## Tuning the mean nearest-neighbour distance of Ga4As3P (P3m1) by pressure

This search concerns Ga4As3P (P3m1): which pressure gives a mean nearest-neighbour distance of 2.419 Å, within 0.003 Å? Each run is a PBE calculation in ABINIT. The settings available for the runs are 0, 1.5, 3, 4.5 and 6 GPa, and no others.

The search opens with a run at 3 GPa, which gives 2.414 Å.

Because pressure usually brings the atoms closer together and the current value is too low, the next setting to try is 1.5 GPa. This yields 2.429 Å. We end the search without a match. The neighbouring settings 1.5 GPa and 3 GPa bracket the target of 2.419 Å, yet both miss the tolerance. 3 GPa comes closest, giving 2.414 Å, and a linear estimate puts the target at about 2.5 GPa.